We require a crystal, from 11 crystals that contain niobium, whose minimum direct gap is 3.82 eV (tolerance 0.08 eV). Each candidate is calculated in turn with ABINIT at the G0W0@LDA level. The crystal structures were relaxed beforehand with PBEsol. For guidance, the mean atomic mass of each candidate, already known, is tabulated below.

```
candidate                  mean atomic mass (u)
NbSbO4 (Cmmm)                                46
KNbO3 (P4mm)                                 36
KNbO3 (Amm2)                                 36
NbInO4 (Cmmm)                                45
KNbO3 (Pm)                                   36
RbNbO3 (Amm2)                                45
AgNbO3 (cubic perovskite)                    50
KNbO3 (cubic perovskite)                     36
NbGaO4 (Cmmm)                                38
KNbO3 (R3m)                                  36
NbTlO4 (Cmmm)                                60
```

Among crystals that contain niobium, a higher mean atomic mass has generally gone with a smaller minimum direct gap in earlier results, and the search is steered accordingly.

Starting with NbGaO4, the minimum direct gap comes out at 3.07 eV.

The value falls short of the target. We therefore moved to KNbO3 (P4mm), whose mean atomic mass is lower at 36 u, and obtained 3.80 eV.

This is the crystal sought, and the search ends after two runs.